### Search over biaxial strain in the (001) plane for a chosen mean nearest-neighbour distance of Zn2TeSe (P-4m2)

Goal: a mean nearest-neighbour distance of 2.4953 Å for Zn2TeSe (P-4m2), within 0.0010 Å, by adjusting the biaxial strain in the (001) plane. All runs use Stillinger-Weber in LAMMPS. Calculations can be run at -3.6, -2.4, -1.2 and 0 %, but not at values in between or beyond these.

The run at 0 % comes first and gives 2.5212 Å. So far the result has been too high. Stretching a crystal usually moves its atoms apart, which is why I chose -2.4 % for the next run. The result was 2.5029 Å.

A linear estimate from the last two runs puts the target near -3.4 %, so I run at -3.6 %, the closest setting available. It gives 2.4952 Å. With that, the target is met and no further runs are needed.